There are 12 crystals that contain molybdenum to choose from. We look for one with a formation energy of -0.9478 eV/atom, within 0.0300 eV/atom. The formation energy is calculated with PBEsol in Quantum ESPRESSO, one candidate at a time.

The table below lists the mean nearest-neighbour distance of each candidate from earlier calculations.

```
candidate,structure,mean nearest-neighbour distance (Å)
TaWMoAs3,P3m1,2.5499
TaWMo2N4,Pmm2,2.1612
TiMo2N3,P-6m2,2.1408
VMoN2,P312,2.0802
TaMoC2,P4/mmm,2.1884
NbMo2CN2,Pm,2.0282
Nb2WMo2,R-3m,2.7333
NbW2MoC4,Pmm2,2.1788
VMoSi3Ge,Amm2,2.5853
TaMoCN,R3m,2.1251
WMoN2,Imm2,2.1609
Li2ZrMoO4,P-6m2,2.0610
```

For crystals that contain molybdenum, earlier results link two properties. A larger mean nearest-neighbour distance mostly comes with a higher formation energy. We pick candidates with this in mind.

1. First comes Li2ZrMoO4. The calculated formation energy is -2.2176 eV/atom.
2. The last result is too low. We therefore try VMoSi3Ge, whose mean nearest-neighbour distance of 2.5853 Å is larger. This gives -0.4546 eV/atom.
3. The last result is too high. We therefore try TaWMoAs3, whose mean nearest-neighbour distance of 2.5499 Å is smaller. This gives -0.2603 eV/atom.
4. Against the rule of thumb, TaWMoAs3 moved the result away from the target. So the mean nearest-neighbour distance does not explain everything. The search continues. We are above the target. Next is TaMoC2, with a smaller mean nearest-neighbour distance of 2.1884 Å. Its result is -0.2969 eV/atom.
5. We are above the target. Next is VMoN2, with a smaller mean nearest-neighbour distance of 2.0802 Å. Its result is -0.9686 eV/atom.

The value agrees with -0.9478 eV/atom within the tolerance. So this crystal is the one we wanted.